For Ba2SrTi3O9 (P4mm) we ask which biaxial strain in the (001) plane gives a minimum direct gap of 1.95 eV within 0.03 eV. The answer comes from a series of PBEsol calculations carried out in VASP. We can only run the calculation at the following settings: -2.4, -1.2, 0, +1.2 and +2.4 %.

We begin with 0 %, which gives 2.21 eV. Too high. With only one point we do not yet know which way to move, so we run at +1.2 % and get 2.09 eV. Drawing a straight line through the last two points, we expect the target at about +2.6 %. At +2.4 %, the nearest setting we can use, the result is 1.95 eV. With this, we are within the tolerance of the target, and no further runs are needed.